Finding the share of Zn replaced by Mg that gives Zn3CdSeS3 (R3m) the wanted mean nearest-neighbour distance

Using UPET with PET-OMAD-S, I searched for the share of Zn replaced by Mg at which the mean nearest-neighbour distance of Zn3CdSeS3 (R3m) comes to 2.41 Å, within 0.01 Å. For this check, the available settings are 0, 33.3, 66.7 and 100 %, so the answer has to come from one of those.

Starting point 0 %, result 2.37 Å.

The value from the first run is too low, and that run used the end setting of the range. So the only settings worth trying are on the opposite side. With 66.7 % the result is 2.41 Å. That is within the tolerance, so the search stops here.